### Searching single layers for a given ionisation energy

Among 15 single layers, one is sought whose ionisation energy is 7.00 eV, within 0.09 eV. Each candidate is calculated in turn, using rev-vdW-DF2 in VASP 6.6.1.

Below, the band gap of each candidate is given. All values stem from earlier calculations.

| candidate | band gap (eV) |
|---|---|
| Ge3Sb2O9 | 3.973 |
| In2SbCl | 0.915 |
| Ge2NCl | 1.000 |
| GeSiO3 | 4.240 |
| NiSnBr6 | 1.128 |
| CrAgP2Se6 | 0.933 |
| GaIn3Se3S | 1.445 |
| ZrHf4S10 | 1.147 |
| SnO2 | 2.581 |
| Hf4TiSnS12 | 0.457 |
| CdNi2Br6 | 0.826 |
| Pt2Se3S | 1.355 |
| Zn3CdCl8 | 4.182 |
| ZrPbBr6 | 2.691 |
| Hg4TeSO8 | 2.080 |

Among single layers, the band gap and the ionisation energy mostly rise together. So a larger band gap points to a higher ionisation energy. This guides the next choice.

First, GaIn3Se3S is calculated. The result is 6.20 eV. The value is too low. So the search moves to a larger band gap. The next candidate is SnO2 (2.581 eV), which gives 8.58 eV. On a straight line through the last two points, the target lies at a band gap of about 1.827 eV. Hg4TeSO8, with 2.080 eV, is nearest among those left. Its result is 7.17 eV. The wanted band gap lies between 1.445 eV and 2.080 eV, judging by the results and the rule that guided the search. No untried candidate falls in this range. The search therefore ends here, after three runs. The closest value was 7.17 eV, for Hg4TeSO8.